## Looking through point defects in crystals that contain gallium for the right gap between filled and empty levels

To find which of 11 point defects in crystals that contain gallium reaches a gap between filled and empty levels of 3.3 eV (within 0.1 eV), I calculated candidates one after the other using HSE06 in VASP. For each candidate, the distance to the site's neighbours is known from previous calculations:

| candidate | crystal structure | defect | mean distance to neighbours (Å) |
|---|---|---|---|
| Ga2Te5 | I4/m | 12.5% Zn | 2.6768 |
| Ga2In3P5 | I-4m2 | 10% Te | 2.7776 |
| InGaZnO4 | R3m | Sb-doped, cell of 28 atoms | 2.2742 |
| GaInO3 | P6_3/mmc | 25% Al | 1.8902 |
| Ga2CuAgTe2Se2 | C2 | 10% Zn | 2.5476 |
| GaN | rock salt | 6.25% Co | 2.0489 |
| GaCuTe2 | I-42d | Ag-doped, cell of 40 atoms | 2.7492 |
| AgGaS2 | I-42d | 25% In | 2.4597 |
| YGaO3 | P6_3cm | Pb-doped, cell of 30 atoms | 2.2565 |
| GaP | zinc blende | B-doped, cell of 54 atoms | 2.0787 |
| Sc2GaIn2N5 | R3m | 20% C | 2.3435 |

To choose, I relied on what earlier results show for point defects in crystals that contain gallium: where the distance to the site's neighbours is larger, the gap between filled and empty levels is mostly smaller.

The first candidate was Ga2In3P5 with 10% Te, and its gap between filled and empty levels came out as 0.0 eV. The value was below the target. Going to a smaller distance to the site's neighbours meant GaInO3 with 25% Al, at 1.8902 Å, which gave 3.3 eV. So the answer is GaInO3 with 25% Al, at 3.3 eV. It took two runs.